The question is this. At which pressure does the minimum direct gap of CsPbI2Br (P4/mmm) reach 1.377 eV, within 0.040 eV? Calculations with HSE06@PBE in GPAW will answer it. The crystal structures had been relaxed beforehand with PBEsol. Runs are possible at 0, 1, 2 and 4 GPa, and at no other setting.

At 0 GPa, the starting point, the value is 1.629 eV. The value from the first run is too high. That run used the outermost setting, so nothing lies further in that direction. We therefore turn to 1 GPa, and obtain 1.404 eV. That value falls within the tolerance, and the search stops here.